Screening crystals that contain selenium by minimum direct gap

Using r2SCAN+rVV10 in the unnamed code, candidates among 8 crystals that contain selenium are calculated one by one until one has a minimum direct gap within 0.1 eV of 1.2 eV.

Given data: the volume per atom of every candidate, taken from earlier calculations.

```
candidate             volume per atom (Å³)
WSe2 (2H-MoS2 type)                   20.7
InSe (P6_3/mmc)                       29.6
SnSe (GeS type)                       27.2
MoSe2 (2H-MoS2 type)                  20.6
SnSe2 (CdI2 type)                     26.3
GaSe (P6_3/mmc)                       24.6
GeSe (GeS type)                       23.7
Bi2Te2Se (R-3m)                       33.0
```

For crystals that contain selenium, earlier results suggest that a larger volume per atom mostly comes with a smaller minimum direct gap. The candidates are picked with this in mind.

The first candidate is Bi2Te2Se, with a minimum direct gap of 0.5 eV. To bring the value up, SnSe2 is taken next, since its volume per atom is smaller (26.3 Å³). The result is 1.5 eV. A straight line through the last two results puts the target at a volume per atom of about 28.3 Å³. Of the crystals left, SnSe comes nearest (27.2 Å³) and gives 1.2 eV. Here the crystal meets the target of 1.2 eV, and no further candidates need checking.